## Crystals of three elements screened for a target maximum zone-centre phonon frequency without LO shift

There are 11 crystals of three elements to choose from. We look for one with a maximum zone-centre phonon frequency without LO shift of 753.32 cm⁻¹, within 20.00 cm⁻¹. The maximum zone-centre phonon frequency without LO shift is calculated with PBE in GPAW 26.7.0, one candidate at a time.

For each candidate, the mean nearest-neighbour distance is already known from previous calculations. The table collects them.

| candidate | structure | mean nearest-neighbour distance (Å) |
|---|---|---|
| K2LiSb | Cmcm | 3.1414 |
| TiNbGe2 | Cmmm | 2.6272 |
| Pb2SeS | Pmm2 | 2.9680 |
| TaNi2Ru | P4/mmm | 2.6281 |
| NiRuGe2 | Pmn2_1 | 2.4239 |
| MgZnTe2 | R3m | 2.7100 |
| RbClO4 | F-43m | 1.7768 |
| Cu2AsCl | P3m1 | 2.3085 |
| InCuSe2 | P-4m2 | 2.5005 |
| Zr3GeO8 | Cmmm | 2.0075 |
| MgCuSn | half-Heusler | 2.7031 |

The choice is guided by earlier results for crystals of three elements. In those, the mean nearest-neighbour distance and the maximum zone-centre phonon frequency without LO shift mostly move in opposite directions. A larger mean nearest-neighbour distance therefore points to a lower maximum zone-centre phonon frequency without LO shift. MgCuSn is calculated first. Its maximum zone-centre phonon frequency without LO shift is 217.56 cm⁻¹. The last result is too low. We therefore try Zr3GeO8, whose mean nearest-neighbour distance of 2.0075 Å is smaller. This gives 758.04 cm⁻¹. This is the crystal we were looking for. The search stops here.